**Searching crystals that contain germanium for a wanted maximum zone-centre phonon frequency without LO shift**

Here the search runs over crystals, not settings: 13 crystals that contain germanium, each calculated in turn with PET-MAD-S 1.6 in UPET, until one has a maximum zone-centre phonon frequency without LO shift of 365 cm⁻¹ within 30 cm⁻¹. Here is the volume per atom of each candidate, as found in earlier calculations.

```
candidate	structure	volume per atom (Å³)
Y2AlGe2Sn	C2/m	21.925
Cs2GeSnBr2Cl4	I4/mmm	33.454
Si4Ge7Sn3	R3m	24.461
Ta2Mo2Si7Ge	P4mm	13.946
IrWGe2	Heusler	14.530
Si3Ge3P8	C2	19.495
Al4GeSb2Se	I-42m	26.484
MgAg2GeTe4	I-4	31.921
Si2GeSnC2	I-4m2	15.275
HfSi2Ge3N8	C2	11.156
GeSnC4	P3m1	11.416
ZnGeSeS	Pmm2	21.017
SiGe5	Imm2	22.397
```

For crystals that contain germanium, earlier results suggest that the maximum zone-centre phonon frequency without LO shift is mostly lower when the volume per atom is larger. We let this guide the search.

1. First comes Ta2Mo2Si7Ge: 407 cm⁻¹.
2. That is too high, so the next crystal should have a larger volume per atom: Si2GeSnC2, with 15.275 Å³. It gives 671 cm⁻¹.
3. The result for Si2GeSnC2 moved away from the target, against the rule of thumb, so volume per atom is not all that counts. We continue the search. To come down, we choose SiGe5, whose volume per atom is larger, at 22.397 Å³. Its result is 383 cm⁻¹.

That matches 365 cm⁻¹ closely enough, and we have found our crystal.